Using VASP 6.6.1 with r2SCAN, I looked for the strain along [001] under uniaxial stress at which the density of HfNb2MoC4 (C2/m) came to 9.39 g/cm³, allowing a deviation of 0.01 g/cm³. The calculations could only be run at -1.5, -0.75, 0, +0.75 and +1.5 %.

My first run was at 0 %. It gave 9.35 g/cm³. With the result too low, I used the fact that stretching a crystal usually lowers its density to pick the side of the next step. -0.75 % gave 9.39 g/cm³. With that run inside the tolerance, the search was complete after two runs.